Calculations with HSE06 in VASP were used to find, among 13 crystals that contain tellurium, one whose minimum direct gap is 1.068 eV, within 0.100 eV. One candidate was calculated at a time. All structures used here had first been relaxed with PBE.

The following table lists the mean atomic mass of each candidate, as already known:

```
candidate,structure,mean atomic mass (u)
ZnHgSiTe4,I-4,114.92
SnPbTeS,Cm,121.39
Zn5Cd2Te6S,R3m,96.38
Be2TeS,P-4m2,44.42
SrCaTeS,R3m,71.84
CdHgTeSe,R3m,129.89
GeBi2Te3Se,Imm2,136.05
Mg3TeSeS,P3m1,51.92
GeSn4Te4Se,R3m,113.68
Zn2TeSe,P-4m2,84.33
Ge4PbTe3Se2,I4mm,103.85
LiYTe2,R3m,87.76
Zn5Te3Se2,R3m,86.76
```

Among crystals that contain tellurium, earlier results indicate that the minimum direct gap is mostly smaller where the mean atomic mass is higher. This served as a guide in the search.

For Zn5Te3Se2, the first candidate, the minimum direct gap came out as 1.431 eV. Too high a result was obtained, and the next candidate, Zn5Cd2Te6S, was picked for its higher mean atomic mass of 96.38 u. Its result is 1.092 eV. This crystal is therefore the one that was looked for, and the search was ended there.